**Which thickness of a film with (111) faces sets the mean nearest-neighbour distance of SrF2 (fluorite) to a given value**

For SrF2 (fluorite), I searched for the thickness of a film with (111) faces that gives a mean nearest-neighbour distance of 2.5245 Å within 0.0008 Å, using PBE in GPAW 26.7.0. The setting can only take the values 6.8, 10.1, 13.5 and 16.9 Å.

At 10.1 Å the result is 2.5218 Å. The value is below target. To find the direction, a second run at 6.8 Å gives 2.5036 Å. That step went the wrong way, so next is 13.5 Å, on the other side: 2.5241 Å. That is close enough to 2.5245 Å to be within the tolerance, so no further runs are needed.